At which biaxial strain in the (0001) plane does the volume per atom of SiO2 (P3_121) reach 13.26 Å³, within 0.04 Å³? We answer this with PBE calculations in VASP. Keep in mind that runs can be done at -1.5, -0.75, 0, +0.75 and +1.5 % and nowhere in between.

Start with 0 %: the result is 13.43 Å³. Because stretching a crystal usually gives it more volume, a value that is too high points to −0.75 %. That run gives 13.25 Å³.

The result is within the tolerance, so no more runs are needed. The search took two runs. An interpolation between the runs puts exactly 13.26 Å³ at about −0.708 %.